### Finding the pressure that gives NaV2O5 (Pmmn) a chosen maximum atomic spin moment

Here the task is to find the pressure that brings the maximum atomic spin moment of NaV2O5 (Pmmn) to 0.002 μB, with a tolerance of 0.030 μB. The runs are done with PBEsol in VASP 6.6.1. Runs are possible at 0, 3, 6 and 12 GPa, and at no other settings.

I begin at 0 GPa, which gives 0.534 μB. My first run used a setting at one end of the range, and the value came out too high. That leaves settings on one side only, so I try 6 GPa next, which gives 0.074 μB.

Right direction, too small a step. Moving on to 12 GPa, I find 0.000 μB. That meets the target: at 12 GPa the value is 0.000 μB, and it took three runs. An interpolation between the runs puts the exact value of 0.002 μB at about 11.84 GPa.